**Setting the lattice parameter b of SrMgH4 (Cmc2_1) through the pressure**

For SrMgH4 (Cmc2_1), a lattice parameter b of 12.832 Å is wanted, within 0.040 Å. The pressure that gives it is found from PBE calculations in the unnamed code. No settings other than 0, 2, 4 and 6 GPa can be used for the runs.

At 0 GPa, a first value of 13.567 Å is obtained. The present value is too high. The side to search is set by a known relation: pressure usually shortens the lattice parameters. Accordingly 2 GPa is used. It yields 13.267 Å. By a linear estimate, about 4.9 GPa is needed. This is rounded to 4 GPa. There, 13.023 Å is obtained. A straight line through the last two runs reaches the target at about 5.6 GPa. The nearest available setting is 6 GPa. It gives 12.813 Å. This lies within the tolerance of the target. The search is finished after four runs.

The following table shows all runs described so far. Earlier runs are placed first.

```json
[
  {"pressure (GPa)": 0, "b (Å)": 13.567},
  {"pressure (GPa)": 2, "b (Å)": 13.267},
  {"pressure (GPa)": 4, "b (Å)": 13.023},
  {"pressure (GPa)": 6, "b (Å)": 12.813}
]
```